### Finding the share of Al replaced by Sc that gives GaAlP2 (P-4m2) a chosen volume per atom

Calculations with PBEsol in VASP seek the share of Al replaced by Sc at which the volume per atom of GaAlP2 (P-4m2) equals 20.332 Å³, within 0.100 Å³. Calculations are available only at 0, 25, 50, 75 and 100 %.

At 100 %, the first result is 22.656 Å³.
A result that is too high at an extreme setting leaves settings on one side only. The search therefore continued with 50 %. This run gave 21.503 Å³.
The step went in the right direction but fell short. At 25 %, further along, the value is 20.891 Å³.
A straight line through the last two runs reaches the target at about 2 %. The nearest available setting is 0 %. It gives 20.280 Å³.
The result lies within the tolerance. No further runs were needed.